Searching among crystals of space group P3m1 that contain sulfur for a target volume per atom

For a set of 11 crystals of space group P3m1 that contain sulfur, the task is to find one with a volume per atom of 25.1 Å³, within 0.5 Å³. Candidates are calculated one by one with PBEsol in VASP.

For every candidate, the mean atomic mass is known beforehand, as shown below.

| candidate | mean atomic mass (u) |
|---|---|
| Zn2Cd4Se5S | 84 |
| Zn2HgS3 | 71 |
| Be3CdSeS3 | 39 |
| Mg4Te2SeS | 58 |
| Cd6Te2Se3S | 100 |
| Cd5HgS6 | 80 |
| MgCdHgS3 | 72 |
| Mg3Hg5SeS7 | 86 |
| Zn5Cd3S8 | 58 |
| AuBS2 | 68 |
| Hg8SeS7 | 119 |

For crystals of space group P3m1 that contain sulfur, earlier results show that a higher mean atomic mass mostly goes with a larger volume per atom, and the choice of candidates followed this trend. AuBS2 is calculated first, with a result of 15.7 Å³. This is too low, so a crystal with a higher mean atomic mass is next: Hg8SeS7, whose mean atomic mass is 119 u. It gives 26.0 Å³. This is too high, so a crystal with a lower mean atomic mass is next: Mg3Hg5SeS7, whose mean atomic mass is 86 u. It gives 24.8 Å³. This crystal is therefore the one the search was looking for.